The question addressed here is at which strain along [0001] under uniaxial stress the minimum optical phonon frequency of MgSnO3 (R3c) reaches 182.3 cm⁻¹, within 0.4 cm⁻¹. It is answered by PET-OMat-S calculations in UPET. Within the present scheme, calculations are possible exclusively at -3, -2, -1 and 0 %.

A first calculation at 0 % gives 176.4 cm⁻¹. The search began at an extreme of the available settings. The value obtained there was too low, which leaves only settings on one side. Of these, -2 % is taken next and gives 182.3 cm⁻¹. The target, 182.3 cm⁻¹, is thus reached within the tolerance after two runs.